Exercise: screening crystals that contain ruthenium for a chosen density

Which of 11 crystals that contain ruthenium has a density of 7.152 g/cm³, within 0.200 g/cm³? I calculate the density with PBE in VASP, one candidate at a time.

For each candidate I already have the mean atomic mass, shown in the table below.

| candidate | mean atomic mass (u) |
|---|---|
| RuB4 (Im-3m) | 28.9 |
| RuSiCl (P4/nmm) | 54.9 |
| In4Ru (F-43m) | 112.1 |
| Ru2SiGe3 (P4/mmm) | 74.7 |
| CaRu (WC type) | 70.6 |
| CuRu (Fd-3m) | 82.3 |
| RuB3 (Cu3Au type) | 33.4 |
| RuSe3 (P6_3/mmc) | 84.5 |
| NaRuS3 (P4mm) | 44.0 |
| RuMo3 (P-6m2) | 97.2 |
| LiRuSe2 (P-6m2) | 66.5 |

For crystals that contain ruthenium, a higher mean atomic mass has mostly gone with a higher density in earlier results, and this guides my choice.

My first calculation is for NaRuS3, which gives 3.357 g/cm³. Too low. The next candidate should have a higher mean atomic mass, so I pick RuSe3 (84.5 u), which gives 5.807 g/cm³. A straight line through the last two results puts the target at a mean atomic mass of about 106.7 u. Of the candidates left, In4Ru comes nearest (112.1 u), and it gives 7.127 g/cm³. That fits 7.152 g/cm³ within the tolerance, and the search ends after three runs.